The hunt through crystals of space group C2/m for a given Debye temperature

Which of 14 crystals of space group C2/m has a Debye temperature of 238 K, within 20 K? To find out, the Debye temperature is calculated with PBEsol in Quantum ESPRESSO, one candidate at a time. The following table lists the mean nearest-neighbour distance of the candidates, known from earlier calculations.

| candidate | mean nearest-neighbour distance (Å) |
|---|---|
| NaLi2Co3O6 | 1.96 |
| ScInN2 | 2.24 |
| Na3Li3Br2Cl4 | 2.61 |
| NbAs2 | 2.60 |
| Na3YIn2S6 | 2.70 |
| Ba2LaNbO6 | 2.17 |
| Mg3Sb2 | 2.87 |
| Mg3ZnSe4 | 2.68 |
| Sc3AlN4 | 2.16 |
| YIn2Cu3O6 | 1.91 |
| Sc2Si2O7 | 1.71 |
| MoP2 | 2.38 |
| CoSi | 2.30 |
| NaLiAl2O4 | 1.99 |

Within crystals of space group C2/m, earlier results link a larger mean nearest-neighbour distance to a lower Debye temperature in most cases. That link steers the choice.

First up is Na3Li3Br2Cl4, which gives 299 K.

Since the result is too high, the search turns to Na3YIn2S6, whose mean nearest-neighbour distance is larger at 2.70 Å. Its result is 332 K.

Contrary to the rule of thumb, Na3YIn2S6 lands further from the target, a sign that mean nearest-neighbour distance alone does not decide the outcome. We go on. Since the result is too high, the search turns to Mg3Sb2, whose mean nearest-neighbour distance is larger at 2.87 Å. Its result is 245 K.

The answer is Mg3Sb2: its value of 245 K meets the target, found after three runs.